Protocol: selecting one of the crystals of space group R-3 by its refractive index

Which of 16 crystals of space group R-3 has a refractive index of 2.393, within 0.040? I calculate the refractive index candidate by candidate with PBEsol in the unnamed plane-wave code. For each candidate the minimum direct gap is available from earlier calculations and is listed here.

```
candidate  minimum direct gap (eV)
MgHfF6                       7.582
AlGaS3                       1.806
LiSbO3                       3.208
LiAsO3                       3.986
LiBiO3                       1.468
La2MgGeO6                    4.515
Lu2CdSiO6                    3.654
HfCdO3                       3.092
La2AlInO6                    4.277
CdGeO3                       1.800
HfZnO3                       4.150
La2MgTiO6                    3.345
Na2TaNbO6                    2.355
TiZnO3                       3.093
MgHfSe3                      1.689
BaTiO3                       3.626
```

Among crystals of space group R-3, a larger minimum direct gap has mostly gone with a lower refractive index in earlier results. I let this guide my choice. Run 1: AlGaS3, with a refractive index of 2.999. With the result above the target, I go to a larger minimum direct gap and calculate HfZnO3 (4.150 eV). It gives 2.185. The linear estimate points to a minimum direct gap of about 3.551 eV. I take BaTiO3, whose minimum direct gap of 3.626 eV is nearest among the remaining ones, and get 2.226. Since the result falls short of the target, I choose HfCdO3, with a smaller minimum direct gap of 3.092 eV. It yields 2.181. For HfCdO3, the value went the wrong way, contrary to the rule of thumb, so the minimum direct gap does not decide everything. I go on. With the result below the target, I go to a smaller minimum direct gap and calculate Na2TaNbO6 (2.355 eV). It gives 2.390. With this crystal the target is met, and I end the search after five runs.